## Determination of the strain along [100] under uniaxial stress required for a given transverse strain of Al2Ga2As3P (Cm)

This section determines, by calculation with PBEsol in Quantum ESPRESSO, the strain along [100] under uniaxial stress that gives Al2Ga2As3P (Cm) a transverse strain of 0.197 % to within 0.040 %. At settings other than -2, -1, +1 and +2 %, no runs could be done.

The calculation at −2 % serves as a starting point and gives 0.438 %.
The current result is too high, and a crystal that is stretched in one direction usually shrinks across it. This fixes the side on which the next setting is chosen. At +1 % the calculation gives −0.210 %.
Drawing a straight line through the two most recent results gives an estimate of about −0.9 %. At the nearest available setting, −1 %, the value is 0.215 %.
This lies within the tolerance, and the search ends after three runs.